# The biaxial strain in the (100) plane at which ZrHf2TiSi4 (Pm) attains a prescribed mean nearest-neighbour distance

At which biaxial strain in the (100) plane does ZrHf2TiSi4 (Pm) reach a mean nearest-neighbour distance of 2.560 Å, within 0.002 Å? This is answered with PET-OMAD-S calculations in UPET 0.3.1. Only the settings -1.5, -0.75, 0, +0.75 and +1.5 % are available for calculation.

Run 1 is at -1.5 % and gives 2.524 Å. The search has so far given a value that is too low. We used the fact that stretching a crystal usually moves its atoms apart to choose the next setting. That setting is 0 %. The result is 2.548 Å.

A linear estimate from the last two runs places the target near +0.75 %. The run at +0.75 %, the nearest available setting, gives 2.554 Å. Drawing a straight line through the last two runs gives about +1.50 %. At +1.5 %, the nearest available setting, the result is 2.561 Å. The deviation from 2.560 Å is within the tolerance. In total, the search took four runs.